The aim was to identify which of 12 crystals that contain tantalum had a density of states near the Fermi level of 1.02 states/eV per atom within 0.02 states/eV per atom. Candidates were calculated one after the other with r2SCAN in VASP. All calculations used structures previously relaxed with LDA.

Each candidate is listed below together with its known mean atomic mass.

| candidate | structure | mean atomic mass (u) |
|---|---|---|
| TaNbCr2CN3 | P4mm | 53.98 |
| Ta3CN2 | R32 | 97.15 |
| Ba2TaFeO6 | P4/mmm | 60.74 |
| TiTaAl6 | Cmmm | 48.84 |
| TiTaAl4 | Amm2 | 56.12 |
| TaMoSi3Ge | P4mm | 72.30 |
| TaNbW2CN3 | P4mm | 86.95 |
| TaMnAlRu | F-43m | 90.98 |
| TaWMoP3 | P3m1 | 92.28 |
| TiTaSi4 | Amm2 | 56.86 |
| TiTaW2 | Cmm2 | 149.12 |
| TaCrWC | P-3m1 | 107.20 |

Among crystals that contain tantalum, a higher mean atomic mass had mostly gone with a higher density of states near the Fermi level in earlier results, and this was used to select the next candidate.

First, 0.34 states/eV per atom was obtained for TaNbCr2CN3. This result was too low, so a crystal with a higher mean atomic mass was taken next: TiTaW2, with 149.12 u, gave 1.03 states/eV per atom. The search among crystals ended here, as this candidate matched the target within the tolerance.